Which biaxial strain in the (001) plane gives SiGeSn2O8 (Pm) a minimum direct gap of 2.739 eV, within 0.010 eV, is the question here, and calculations with G0W0@PBE in VASP 6.6.1 settle it. Before these calculations, the crystal structures had been relaxed with PBE. Runs are available at 0, +0.5, +1 and +1.5 % and at no other settings.

Starting at 0 %, we find 2.820 eV.

With the first run at the edge of the range and its value too high, every remaining candidate lies on one side. The search turns to +1 % and obtains 2.647 eV.

Drawing a straight line through the two latest results puts the target near +0.47 %. At +0.5 %, the closest setting on offer, the result is 2.735 eV.

With this result inside the tolerance, the search concludes.